Determination of the pressure that sets the lattice parameter a of Hg3PbTe3Se (P4/mmm)

This search looks for the pressure that gives Hg3PbTe3Se (P4/mmm) a lattice parameter a of 6.03 Å, allowing 0.01 Å. All runs are done in UPET 0.3.1 with PET-OMAD-S. Runs are possible only at the following settings: 0, 1.5, 3, 4.5 and 6 GPa.

A first calculation at 0 GPa gives 6.10 Å. 1.5 GPa is chosen next because the value so far is too high and pressure usually shortens the lattice parameters. It gives 6.03 Å. This is within the tolerance of the target, and the search stops after two runs.